Tuning the Young's modulus of In4SbAsP2 (Pmm2) by share of In replaced by Al

At which share of In replaced by Al does the Young's modulus of In4SbAsP2 (Pmm2) reach 65.7 GPa, within 2.0 GPa? Calculations with PET-OMat-S in UPET answer this. The runs are limited to 0, 25, 50, 75 and 100 %.

The first run, at 25 %, gives 72.7 GPa.

The value is too high. With one point the direction is unclear. At 0 %, the second run gives 65.4 GPa. This is close enough to the target of 65.7 GPa. The search is complete.